Finding the share of Nb replaced by Ta at which Nb2O5 (C2/c) reaches a target formation energy

Which share of Nb replaced by Ta gives Nb2O5 (C2/c) a formation energy of -2.7639 eV/atom, allowing 0.0070 eV/atom? The answer comes from calculations with PBEsol, run in VASP 6.6.1. Runs can only be done at 0, 25, 50, 75 and 100 %. Nothing in between is available.

The search begins at 25 %, with a result of -2.8001 eV/atom.

This is too low, and a single run does not show which way to go. A second run at 75 % gives -2.8735 eV/atom.

A straight line through the last two runs reaches the target at about 0 %. The nearest available setting is 0 %, which gives -2.7641 eV/atom.

This lies within the tolerance, and the search ends.